Among 13 sheets that contain sulfur, we seek one whose work function equals 5.774 eV within 0.050 eV. The work function is computed with LDA in CP2K 2026.2, for a single candidate per run.

The following table gives, for each candidate, the mean nearest-neighbour distance as found in earlier calculations.

| candidate | form | mean nearest-neighbour distance (Å) |
|---|---|---|
| Fe2SeS | single layer | 2.16 |
| MoSnS4 | single layer | 2.43 |
| CoMoSe2S2 | 2 layers | 2.30 |
| VSbS4 | single layer | 2.37 |
| MnPS3 | single layer | 2.12 |
| ZrSnSe2S2 | 2 layers | 2.59 |
| VMoS4 | single layer | 2.33 |
| MoSO | 2 layers | 2.23 |
| NiSBr | single layer | 2.27 |
| MnS2 | single layer | 2.28 |
| CoSBr | single layer | 2.25 |
| Ti4SeS7 | single layer | 2.38 |
| VSnS4 | single layer | 2.38 |

Earlier results for sheets that contain sulfur show that those with a larger mean nearest-neighbour distance mostly have a larger work function. This guides the choice of the next candidate.

For VSbS4, the first candidate, the work function is 5.723 eV.

The result is below the target. We therefore choose a candidate with a larger mean nearest-neighbour distance, namely Ti4SeS7 (2.38 Å), and obtain 5.787 eV.

That meets the target of 5.774 eV, so the search stops with this crystal.